The target is a mean nearest-neighbour distance of 2.312 Å for ZnS (wurtzite), with a tolerance of 0.001 Å. The setting varied is biaxial strain in the (0001) plane. Each run is an LDA calculation in VASP 6.6.1. No setting other than 0, +1, +2 and +3 % is open for a run.

Starting at 0 % gives a value of 2.297 Å.

The value so far is too low. It is known that stretching a crystal usually moves its atoms apart. The next setting is therefore +1 %. It gives 2.305 Å.

By a straight line through the last two results, the target lies at about +1.9 %. +2 % is the nearest setting that can be used. It gives 2.309 Å.

A straight line through the last two runs reaches the target at about +2.7 %. The nearest available setting is +3 %. It gives 2.312 Å.

The search ends here, after four runs. The result is within the tolerance.